Here the goal is an effective hole mass of 2.677 mₑ, to within 0.100 mₑ, among 10 crystals that contain cadmium. I did the calculations one by one with optB88-vdW in CP2K 2026.2.

From earlier calculations I already had the band gap of each candidate:

```
candidate,band gap (eV)
Ca2CdSnF8 (P4mm),2.51
CdGe2Br6 (P-3m1),2.20
Al2CdS4 (spinel),2.45
CdSe (wurtzite),0.43
CdF2 (fluorite),2.93
ZnCd3SeS3 (Cm),0.82
Sc2CdS4 (spinel),0.97
Zn2Cd2SeS3 (Cm),0.89
Zn3CdSeS3 (P3m1),1.16
Cd3PbS4 (R3m),1.18
```

In earlier results for crystals that contain cadmium, the ones with a larger band gap mostly had a larger effective hole mass, which is what I used here. I started with CdGe2Br6, which gives 1.651 mₑ. That is too low. The next candidate has a larger band gap. It is CdF2, at 2.93 eV, and it gives 2.743 mₑ. So this crystal is the answer, after two runs.